Using UPET with PET-OMAD-S+D3(BJ), we determine the share of Zn replaced by Cd at which the lattice parameter b of Mg3Zn5S8 (Pm) comes to 3.9402 Å, allowing a tolerance of 0.0100 Å. Runs are limited to 0, 20, 60, 80 and 100 %, and no intermediate settings are available.

Starting at 100 %, we obtain 4.0463 Å. A value that is too high at the outermost setting leaves only one direction for the search. The next run therefore used 60 %, and the value obtained was 3.9451 Å. The target value is thus reached within the tolerance, and the search ends at this point.